We want to find the strain along [1-100] under uniaxial stress at which the band gap of Si3N4 (P31c) comes to 4.40 eV, to within 0.01 eV, and use PBEsol calculations in GPAW for this purpose. The calculations can only be run at the following settings: 0, +0.5, +1 and +1.5 %.

A first calculation at +0.5 % yields 4.50 eV. The result is too high, but from one point we cannot yet see the direction. A second run at 0 % gives 4.55 eV. The linear estimate from the last two runs is about +1.50 %. The nearest available setting is +1.5 %, and there the value is 4.40 eV. This agrees with the target within the tolerance, which concludes the search.